This search finds the biaxial strain in the (10-10) plane that brings the density of ZnS (wurtzite) to 4.28 g/cm³, with a tolerance of 0.01 g/cm³. All runs were done with PBEsol+D3 in GPAW. For this question, the choice is limited to -0.75, 0, +0.75 and +1.5 %, since those are the only settings at which runs are possible.

Starting at -0.75 %, we obtain 4.36 g/cm³.

The current value is too high, and stretching a crystal usually lowers its density. This points to +0.75 % as the next setting. The run gives 4.28 g/cm³.

This is acceptably close to the target of 4.28 g/cm³, so the search is complete.